Searching among crystals of space group P3m1 that contain sulfur for a given band gap

To find a band gap of 1.68 eV, within 0.07 eV, among 12 crystals of space group P3m1 that contain sulfur, we calculate the band gap of single candidates in turn, with LDA in SIESTA. The crystal structures used here had been relaxed beforehand with PBE.

The following table gives the mean atomic mass of all candidates, known before the search begins.

```
candidate,mean atomic mass (u)
ZnHgSeS,94.25
MgZnSeS,50.18
ZnHg2SeS2,101.61
Zn3HgS4,65.62
Ge2SnTeS2,75.95
CsLiS2,50.99
CdHgSeS,106.01
CdHgTeS,118.16
Hg8Te3Se4S,145.97
MgCd2SeS2,65.37
Zn2CdS3,56.56
Mg3Se2S,43.82
```

Among crystals of space group P3m1 that contain sulfur, a higher mean atomic mass has mostly gone together with a smaller band gap in earlier results, and this guides our choice.

The search opens with CsLiS2. Its band gap is 0.79 eV. The result is below the target. We therefore try Mg3Se2S, with a lower mean atomic mass of 43.82 u, and obtain 2.47 eV. The last two results, joined by a straight line, reach the target at a mean atomic mass of roughly 47.19 u. MgZnSeS, with 50.18 u, is the nearest candidate left, and its result is 1.64 eV. This crystal meets the requirement, which completes the search.